The workflow varies the biaxial strain in the (001) plane for CaF2 (fluorite). It stops when the calculated band gap is within 0.006 eV of 11.084 eV. All runs use G0W0@LDA in ABINIT 10.8.3. PBEsol was used for an earlier relaxation of the crystal structures. The available settings are limited to -3, -2, -1 and 0 %.

The first run is at -3 %. It gives 11.143 eV. An extreme setting was used first. Its result is too high. This leaves the settings on one side only. The workflow selects -2 % from them and obtains 11.120 eV. A straight line through the last two runs reaches the target at about -0.4 %. The nearest available setting is 0 %. The run at 0 % gives 11.030 eV. The last two results define a straight line. This line meets the target at about -1.2 %. The next run uses the nearest setting, -1 %, and gives 11.081 eV. The result is close enough to the target. The search finishes after four runs.